Among 11 crystals of 5 elements, we look for one whose mean nearest-neighbour distance is 2.117 Å, to within 0.040 Å. Each candidate is calculated separately with r2SCAN, using VASP.

We already know the mean atomic mass of each crystal, and the table gives these values.

```json
[
  {"candidate": "BaZrHfPbO6", "structure": "I-4", "mean atomic mass (u)": 71},
  {"candidate": "ZrHfTiSiO8", "structure": "I-4", "mean atomic mass (u)": 39},
  {"candidate": "Sr3ZrHfTiO9", "structure": "Amm2", "mean atomic mass (u)": 48},
  {"candidate": "Cs2CdPbBr5Cl", "structure": "Pmmm", "mean atomic mass (u)": 102},
  {"candidate": "ScTaNbAlO8", "structure": "Cm", "mean atomic mass (u)": 39},
  {"candidate": "CsKGeH6O6", "structure": "R3", "mean atomic mass (u)": 23},
  {"candidate": "CuAgHgSiS4", "structure": "I-4", "mean atomic mass (u)": 66},
  {"candidate": "NbW4MoSi8Ge4", "structure": "Amm2", "mean atomic mass (u)": 80},
  {"candidate": "Tl2SnBiAsS6", "structure": "P3", "mean atomic mass (u)": 91},
  {"candidate": "Mg2Zn2SiGeO8", "structure": "Cm", "mean atomic mass (u)": 29},
  {"candidate": "RbKInCuCl6", "structure": "F-43m", "mean atomic mass (u)": 52}
]
```

Earlier results for crystals of 5 elements show that those with a higher mean atomic mass mostly have a larger mean nearest-neighbour distance. We use this to guide the choice of candidates.

We begin with NbW4MoSi8Ge4, which gives 2.624 Å.

This is too high, so we turn to a crystal with a lower mean atomic mass: RbKInCuCl6, whose mean atomic mass is 52 u. It gives 2.709 Å.

The calculation for RbKInCuCl6 moved away from the target. This shows that the mean atomic mass is not the only thing that counts, and we continue. We are above the target, and a crystal with a lower mean atomic mass comes next: CsKGeH6O6, at 23 u. Its result is 1.275 Å.

The result is below the target. We therefore choose a candidate with a higher mean atomic mass, namely Sr3ZrHfTiO9 at 48 u, and obtain 2.135 Å.

This crystal is the one we were looking for, so the search ends here.